Which of 9 crystals that contain calcium has a maximum zone-centre phonon frequency without LO shift of 353.5 cm⁻¹, within 10.0 cm⁻¹? The maximum zone-centre phonon frequency without LO shift is calculated with PET-MAD-S 1.6 in UPET, one candidate at a time.

Earlier calculations give the following values of mean nearest-neighbour distance for the candidates.

| candidate | structure | mean nearest-neighbour distance (Å) |
|---|---|---|
| Ca3SbP | Pmm2 | 2.9194 |
| Ca3PF3 | Pm-3m | 2.6389 |
| Ca2WMoO8 | I-4 | 1.8932 |
| CaAl2 | cubic Laves | 2.9895 |
| CaAl2 | P6/mmm | 2.8572 |
| CaSbBr | Fdd2 | 2.9385 |
| Ca6As3P | R-3m | 2.9157 |
| Ca4NbAsS8 | C2/m | 2.5482 |
| CaLiAlF6 | P312 | 1.8831 |

As a guide, earlier data on crystals that contain calcium show that the maximum zone-centre phonon frequency without LO shift is mostly lower for those whose mean nearest-neighbour distance is larger.

For Ca3SbP, the first candidate, the maximum zone-centre phonon frequency without LO shift comes out as 281.7 cm⁻¹.

The result is too low. The next candidate, CaAl2 (P6/mmm), has a smaller mean nearest-neighbour distance (2.8572 Å) and gives 347.6 cm⁻¹.

The search ends here, since this crystal meets the target within the tolerance.